Which of 12 crystals of two elements has a maximum zone-centre phonon frequency without LO shift of 92.48 cm⁻¹, within 10.00 cm⁻¹? The maximum zone-centre phonon frequency without LO shift was calculated with MACE-MPA-0 in MACE 0.3.16, one candidate at a time. Below, each candidate is listed with its mean nearest-neighbour distance as found in earlier calculations.

| candidate | structure | mean nearest-neighbour distance (Å) |
|---|---|---|
| In2Tl | P6/mmm | 3.22 |
| Co2Cu | P-6m2 | 2.47 |
| Fe5Ni | P-3m1 | 2.54 |
| MgCd | CsCl type | 3.03 |
| GeSn | wurtzite | 2.65 |
| MnB2 | P6/mmm | 1.88 |
| TaPt2 | I4/mmm | 2.76 |
| ThAu2 | P6/mmm | 2.96 |
| GdZn | CsCl type | 3.13 |
| Pb6C5 | C2/m | 2.48 |
| TiMo | CsCl type | 2.74 |
| Au3Sn | Fm-3m | 2.95 |

Among crystals of two elements, a larger mean nearest-neighbour distance has mostly gone with a lower maximum zone-centre phonon frequency without LO shift in earlier results, and the search uses this.

1. The first candidate is MgCd, whose maximum zone-centre phonon frequency without LO shift comes out at 161.14 cm⁻¹.
2. That is too high, so a crystal with a larger mean nearest-neighbour distance comes next: GdZn, with a mean nearest-neighbour distance of 3.13 Å. It gives 117.11 cm⁻¹.
3. A straight-line estimate through the last two results lands at a mean nearest-neighbour distance of about 3.19 Å. Since In2Tl, at 3.22 Å, is closest among the rest, it was run next and gave 85.97 cm⁻¹.

The search is finished: this is the crystal that was sought, found after three runs.